# CdCu2SnO4 (I4mm): adjusting the pressure to set the mean nearest-neighbour distance

The task is to find the pressure that gives CdCu2SnO4 (I4mm) a mean nearest-neighbour distance of 2.018 Å within 0.001 Å. Each run is an r2SCAN+D3(BJ) calculation in VASP. Only 0, 5, 10 and 15 GPa are available as settings for the runs.

At 5 GPa, the first calculation gives 2.036 Å.
So far the value is too high. The next setting follows from the fact that pressure usually brings the atoms closer together, which points to 10 GPa. Its result is 2.027 Å.
A linear estimate from the last two points puts the target near 15.0 GPa. The closest setting that can be run is 15 GPa, and it gives 2.018 Å.
The value is acceptably close to 2.018 Å, so no further runs are needed.